Searching crystals of space group P-4m2 that contain nickel for a target density of states near the Fermi level

Which of these 14 crystals of space group P-4m2 that contain nickel has a density of states near the Fermi level of 1.066 states/eV per atom, within 0.020 states/eV per atom? We calculate the density of states near the Fermi level one candidate at a time with PBE in VASP 6.6.1. Earlier calculations already give the volume per atom of each candidate, listed below.

| candidate | volume per atom (Å³) |
|---|---|
| Mn2Ni3Pd3 | 13.307 |
| MnFeCo2Ni4 | 11.239 |
| Na2CoNiAs2 | 18.127 |
| FeNi3PdPt3 | 13.493 |
| NiPd2MoGe2 | 15.185 |
| Mn2Co3Ni3 | 11.085 |
| MnFeNi4Pt2 | 12.633 |
| MnFeNi3Pt3 | 13.269 |
| MnFe3CoNi3 | 11.478 |
| VFeNi3Pt3 | 13.161 |
| La2InNiSb4 | 26.459 |
| Co4Ni3Cu | 11.021 |
| MnFeNi4Pd2 | 12.540 |
| NiPd2RuGe2 | 14.767 |

In earlier results for crystals of space group P-4m2 that contain nickel, those with a larger volume per atom have tended to show a lower density of states near the Fermi level, and we use that to choose the next candidate.

1. We began with Na2CoNiAs2, whose density of states near the Fermi level comes out at 0.666 states/eV per atom.
2. The result is below the target, so the next pick has a smaller volume per atom. That is MnFe3CoNi3, with 11.478 Å³, and it gives 1.070 states/eV per atom.

So this is the crystal we were looking for, and the search ends after two runs.